### Finding the strain along [001] under uniaxial stress that gives PdPt2IrSi4 (Pm) a chosen volume per atom

The question here is at which strain along [001] under uniaxial stress the volume per atom of PdPt2IrSi4 (Pm) reaches 15.004 Å³, within 0.010 Å³. I answered it with MACE-MPA-0 calculations in MACE. Results can be computed for -1.5, 0, +1.5 and +3 %, but not for any other setting.

The first calculation is at -1.5 %. The result is 14.877 Å³. So far the result is too low. Since stretching a crystal usually gives it more volume, the next setting should be +1.5 %. The run with +1.5 % gives 14.983 Å³.

The last step went the right way but not far enough. The next run is therefore at +3 %, further on. It gives 15.037 Å³. No setting meets the target of 15.004 Å³. It falls between the results for +1.5 % and +3 %, which are neighbours. Both results miss the tolerance. The best choice is +1.5 %, which gives 14.983 Å³. Linear interpolation puts the target at about +2.1 %.